At what pressure does the mean nearest-neighbour distance of Sc3Al2InN6 (P3m1) come to 2.1496 Å? A result within 0.0010 Å is accepted, and each run is made with PBEsol in VASP 6.6.1. Only a limited set of settings is available for the calculations, namely 0, 2, 4, 6 and 8 GPa.

At 4 GPa, the calculation yields 2.1560 Å.

It is known that pressure usually brings the atoms closer together. With the current value too high, the setting is therefore moved to 8 GPa, and 2.1442 Å is obtained.

The linear estimate from the last two runs is about 6.2 GPa. Since 6 GPa is the nearest available setting, it is chosen, and it gives 2.1500 Å.

Since this lies within the tolerance, no further run is needed.